At what strain along [001] under uniaxial stress does NaTaO3 (Pnma) reach a transverse strain of -0.180 %, within 0.030 %? I addressed this with a series of PBE calculations in VASP 6.6.1. Calculations can be carried out only at the following settings: -2, -1, +1 and +2 %.

My first run used -1 % and gave a value of 0.174 %. The value obtained so far was too high. Since a crystal that is stretched in one direction usually shrinks across it, I chose +1 % as the next setting, which gave -0.162 %. The value at +1 %, -0.162 %, satisfies the target. This required two runs altogether.